The question addressed is which biaxial strain in its plane gives HfTaSe2S2 (single layer) a mean nearest-neighbour distance of 2.5407 Å to within 0.0010 Å. The answer comes from a series of PET-OMat-S calculations in UPET 0.3.1. No runs can be made between the listed settings, which are 0, +1.2, +2.4 and +4.8 %.

The search begins at 0 %, where the calculation gives 2.5383 Å.

The value obtained so far is too low. Because stretching a crystal usually moves its atoms apart, the search moves to +1.2 %, which gives 2.5445 Å.

The search ends without a setting that satisfies the tolerance. Its best result comes from 0 %, at 2.5383 Å. Since the target of 2.5407 Å falls between the values for the adjacent settings 0 % and +1.2 %, a linear estimate between them puts the matching setting near +0.5 %.